Which of 11 crystals of space group I4/mmm that contain oxygen has a transverse speed of sound of 4.030 km/s, within 0.060 km/s? To answer this, candidates are calculated one after another with MACE-MPA-0+D3(BJ) in MACE. For each candidate, the volume per atom was already available from earlier calculations:

```
candidate      volume per atom (Å³)
Sr4Sb2O                      29.777
Ba3Sn2O7                     15.708
LiAuO                        13.130
La2ZnO4                      13.729
Sr2SiO4                      12.073
Ba4Hf2TiSnO12                14.102
Ba3Pb2O7                     17.231
Ba3Lu2O6                     18.023
YBiSbBrO4                    16.579
Sr2Ca2As2O                   25.469
BaLi2Ta2O7                   12.305
```

Among crystals of space group I4/mmm that contain oxygen, a larger volume per atom has mostly come with a lower transverse speed of sound in earlier results. The search used this to decide which candidate to try.

For the first candidate, Ba4Hf2TiSnO12, the result is 3.640 km/s.

This is too low, so a crystal with a smaller volume per atom is next: Sr2SiO4, whose volume per atom is 12.073 Å³. It gives 4.064 km/s.

The result matches the target of 4.030 km/s within the tolerance, so this crystal is the one sought.